So here's the problem: for SiC (P3m1), what strain along [0001] under uniaxial stress gives a volume per atom of 10.35 Å³, to within 0.02 Å³? We'll work it out with Tersoff calculations in LAMMPS. The set of possible runs is limited to 0, +1.5, +3 and +4.5 %.

So first we try 0 %. That gives 10.09 Å³. The value so far is too low. We know that stretching a crystal usually gives it more volume, so the next setting should lie on the side that corrects this. That points to +1.5 %, which gives 10.21 Å³.

Using a straight line through the two latest runs, we'd expect the target at about +3.2 %. We run the nearest setting, +3 %, and get 10.34 Å³. This is close enough to the target of 10.35 Å³, and we can stop.